### Finding the biaxial strain in the (001) plane at which TiH2 (fluorite) reaches a given Fermi velocity

The problem is to find the biaxial strain in the (001) plane at which the Fermi velocity of TiH2 (fluorite) reaches 2.04 ×10⁵ m/s, within 0.03 ×10⁵ m/s. Calculations with PBEsol in ABINIT 10.8.3 are used to answer it. Only the settings -4.5, -3, -1.5 and 0 % may be used for runs. Intermediate values are not accessible.

A first calculation at 0 % gives a value of 1.95 ×10⁵ m/s. The first run was placed at one end of the range of settings, and its result came out too low. Only settings on one side are left to try, so the search moves to -3 %, which gives 2.49 ×10⁵ m/s. Since the target is bracketed by the runs at -3 % and 0 %, the next run is at -1.5 %, between the two. It gives 2.03 ×10⁵ m/s. This lies within the tolerance of the target, and the search ends here after three runs. An interpolation between the runs places the exact value 2.04 ×10⁵ m/s at roughly -1.53 %.